## Finding the biaxial strain in the (0001) plane at which Y2C (R-3m) reaches a target mean nearest-neighbour distance

To find the biaxial strain in the (0001) plane that gives Y2C (R-3m) a mean nearest-neighbour distance of 2.55 Å (within 0.01 Å), I ran a series of r2SCAN calculations in the unnamed plane-wave code. Runs can be set up at 0, +1.5, +3 and +4.5 %, but not at any setting other than these.

Starting at 0 %, the calculation gives 2.48 Å. Here it helps to recall that stretching a crystal usually moves its atoms apart. The value is currently too low, so the next run uses +1.5 % and gives 2.51 Å.

From a straight line through the two most recent results, the target should be at about +3.5 %. The run at +3 %, as close as possible to that, gives 2.53 Å. A straight line through the last two runs reaches the target at about +4.5 %. The nearest available setting is +4.5 %, which gives 2.55 Å. This result is close enough to 2.55 Å, and the search ends after four runs.